Search among crystals that contain oxygen for a crystal with a given density

We search 12 crystals that contain oxygen for a density of 6.71 g/cm³, within 0.20 g/cm³, with one PBE0 calculation in the unnamed code per candidate.

Known values of mean atomic mass for the candidates are given below.

```
candidate,structure,mean atomic mass (u)
TiO2,I4_1/amd,27
TaVO5,P-1,45
Bi2SeO2,I4/mmm,106
TiSn3O8,C222,44
Ca2SiO4,I4/mmm,25
CaSnO3,R-3,41
HfO2,rutile,70
TiO2,rutile,27
HfTi3O8,Immm,38
V2O5,C2/c,26
CaPbO3,R-3,59
SiO2,Pa-3,20
```

For crystals that contain oxygen, earlier results indicate that the density is mostly higher where the mean atomic mass is higher. This guides the choice. We start with SiO2, whose density comes out as 4.59 g/cm³. This is too low, so a crystal with a higher mean atomic mass follows: TiSn3O8 (44 u), which gives 5.66 g/cm³. The straight line through the last two results reaches the target near a mean atomic mass of 68 u. The nearest candidate left is HfO2 (70 u), with 9.26 g/cm³. Too high. The next candidate has a lower mean atomic mass: TaVO5, at 45 u, gives 6.65 g/cm³. The search therefore ends here, with this crystal as the one sought.